### A target maximum gap near the Fermi level among tin-doped crystals

We now seek, among 8 tin-doped crystals, a crystal with a maximum gap near the Fermi level of 2.54 eV, allowing 0.09 eV. The maximum gap near the Fermi level is obtained with PBE in VASP for one candidate after another. We begin from the distance to the site's neighbours of the candidates, available from earlier calculations and listed below.

```
candidate   crystal structure                      defect  mean distance to neighbours (Å)
Sc3InN4                  C2/m  Sn-doped, cell of 32 atoms                           2.2579
RuGeS                  Pmn2_1  Sn-doped, cell of 24 atoms                           2.6082
Al5Ga2InN8              P-42m  Sn-doped, cell of 32 atoms                           2.0915
Sc4AlN5                  R-3m  Sn-doped, cell of 40 atoms                           2.2130
SiO2                     C2/c  Sn-doped, cell of 24 atoms                           1.9389
TaNbB2O8                I-4m2  Sn-doped, cell of 48 atoms                           2.1467
Al2GaN3                    R3  Sn-doped, cell of 48 atoms                           2.1454
AlBi3O6                    R3  Sn-doped, cell of 30 atoms                           2.1290
```

Earlier results for tin-doped crystals show that those with a larger distance to the site's neighbours mostly have a smaller maximum gap near the Fermi level. This guides the choice of the next candidate. Starting with Sn-doped Sc3InN4, we find a maximum gap near the Fermi level of 0.82 eV. Too low. Following the rule of thumb, we choose Sn-doped SiO2, whose distance to the site's neighbours of 1.9389 Å is smaller, and find 3.76 eV. By a linear estimate the target should lie at a distance to the site's neighbours of about 2.0713 Å. No remaining candidate is closer than Sn-doped Al5Ga2InN8, at 2.0915 Å, and its result is 1.87 eV. The search therefore finishes without finding the crystal it was meant to find. From the values obtained and the rule behind the choice of candidates, one expects that crystal to have a distance to the site's neighbours in the range from 1.9389 Å to 2.0915 Å. The candidates still untried all lie outside this range. The closest value seen so far is 1.87 eV, obtained for Sn-doped Al5Ga2InN8.